# ZrTiNi2Si4 (Pm): the density as a function of the biaxial strain in the (010) plane

The aim is to find the biaxial strain in the (010) plane at which ZrTiNi2Si4 (Pm) has a density of 5.51 g/cm³, to within 0.01 g/cm³. Each run uses LDA in VASP. The accessible settings are limited to 0, +1.5, +3 and +4.5 %.

The search begins at 0 %, which gives 5.81 g/cm³. So far the result is too high. It is known that stretching a crystal usually lowers its density. The search therefore moves to +1.5 %, which gives 5.70 g/cm³. By a linear estimate from the two most recent runs, the target lies at about +4.1 %. At +4.5 %, the nearest available setting, the result is 5.51 g/cm³. The search ends here, after three runs. The result is within the tolerance.